A worked example: setting the transverse strain of Co2PdPt (Cmmm) through the strain along [001] under uniaxial stress

The task is to find the strain along [001] under uniaxial stress at which Co2PdPt (Cmmm) has a transverse strain of 0.8 %, allowing a deviation of 0.1 %. To do so, we perform calculations with EAM in LAMMPS. In the present case, a calculation can be run at -2, -1, +1 and +2 % only.

To begin with, we try +2 %, and the result is −0.8 %. The current value is too low. From physics we expect the following: a crystal that is stretched in one direction usually shrinks across it. Following this, we continue with −1 % and obtain 0.4 %. If we draw a straight line through the last two runs, it meets the target at roughly −2.0 %. We therefore take the nearest available setting, −2 %, and obtain 0.8 %. With this result the target is met within the tolerance. In total the search required three runs.